The task is to find the biaxial strain in the (100) plane that brings the mean nearest-neighbour distance of Sn4SeS7 (Cm) to 2.5636 Å, within 0.0030 Å, using PBE+D3(BJ) in VASP. Our options for the calculation are -3, -1.5, 0, +1.5 and +3 %. Any answer has to be one of these.

The first run, at 0 %, gives 2.5901 Å.
We are too high at this point. The physics helps here: stretching a crystal usually moves its atoms apart. So we move to -1.5 %, and that gives 2.5757 Å.
A linear estimate from the last two runs points to about -2.8 %. Taking the nearest available setting, -3 %, we get 2.5615 Å.
Close enough to 2.5636 Å, and the search ends after three runs.